### Finding the pressure that gives PbS (rock salt) a chosen mean nearest-neighbour distance

At which pressure does the mean nearest-neighbour distance of PbS (rock salt) reach 2.915 Å, within 0.002 Å? We answer this with calculations using PBEsol in GPAW. The runs are limited to 0, 1, 2 and 3 GPa.

We begin with 0 GPa. This gives 2.947 Å. So far the result is too high. Since pressure usually brings the atoms closer together, we move to 1 GPa. The result is 2.931 Å. A straight line through the last two runs reaches the target at about 2.0 GPa. The nearest available setting is 2 GPa. It gives 2.916 Å. This value is close enough to the target. No further runs are needed.